Calculations with PBE in VASP 6.6.1 are used to find the biaxial strain in the (001) plane at which ZrSiS (P4/nmm) attains a mean nearest-neighbour distance of 2.57 Å, to within 0.01 Å. Runs can be carried out at -2.4, -1.2, 0, +1.2 and +2.4 %, and at no other setting.

Starting at 0 %, the calculation returns 2.62 Å. The value obtained so far is too high. Since stretching a crystal usually moves its atoms apart, the next run uses −1.2 %, which gives 2.59 Å. A straight line through the last two runs reaches the target at about −2.0 %. The nearest available setting is −2.4 %, which gives 2.57 Å. This is within the tolerance, and the search ends after three runs.